# Search for a target bulk modulus among crystals of space group I-42d

The question is which of 11 crystals of space group I-42d has a bulk modulus within 2.00 GPa of 80.03 GPa. PET-OMAD-S calculations in UPET are done for one candidate at a time.

For each candidate, the volume per atom is already known from earlier calculations and is shown in the table.

```
candidate	volume per atom (Å³)
SiSe2	25.373
CuSbN2	13.137
ZnSiP2	18.719
TlAgSe2	28.378
ZnSiSb2	27.070
CuSnP2	20.715
LiAlS2	19.529
ZnSiAs2	21.387
ZnGeP2	19.700
InAlSb2	31.669
MgSiAs2	23.375
```

Among crystals of space group I-42d, a larger volume per atom has mostly gone together with a lower bulk modulus in earlier results, and the choice was made accordingly. The search begins with CuSbN2, which gives 134.61 GPa. Because the result is too high, MgSiAs2 is calculated next, as its volume per atom of 23.375 Å³ is larger. It gives 59.78 GPa. A straight line through the last two results puts the target at a volume per atom of about 20.604 Å³. Of the candidates left, CuSnP2 comes nearest, with 20.715 Å³, and it gives 79.40 GPa. This crystal is therefore the one that was looked for.